## Locating the biaxial strain in the (0001) plane at which Al2GaSb2As (P3m1) reaches a set volume per atom

For Al2GaSb2As (P3m1), which biaxial strain in the (0001) plane brings the volume per atom to 26.35 Å³, within 0.05 Å³? Each trial is an r2SCAN calculation in GPAW 26.7.0. The available settings are -2.25, -1.5, -0.75 and 0 %. There are no runs at any other setting.

We start at -2.25 %. That gives 26.03 Å³.

We know that stretching a crystal usually gives it more volume. With the current value too low, that points to -0.75 %, and the run there gives 26.63 Å³.

On a straight line through the last two results, the target sits at about -1.45 %. At -1.5 %, the nearest setting, we get 26.33 Å³.

That is within the tolerance, so the search stops here.